Finding the share of Sc replaced by Al that gives Sc2O3 (R-3c) the wanted mean nearest-neighbour distance

Let's find, for Sc2O3 (R-3c), the share of Sc replaced by Al at which the mean nearest-neighbour distance is 2.063 Å, allowing 0.010 Å either way. The calculations are done with PBEsol in the unnamed plane-wave code. The runs available to us cover 0, 25, 50, 75 and 100 %, and nothing in between.

Our first run is at 100 %, and it returns 1.861 Å.

Look at where we started: an end of the range, and the value was already too low. Only one direction is left, so we go to 50 %, which gives 1.912 Å.

The last step helped, but only partly, so we push on to 25 % and get 1.971 Å.

That went the right way but not far enough, so we go on to 0 %, which gives 2.056 Å.

Close enough to 2.063 Å, and the search ends after four runs.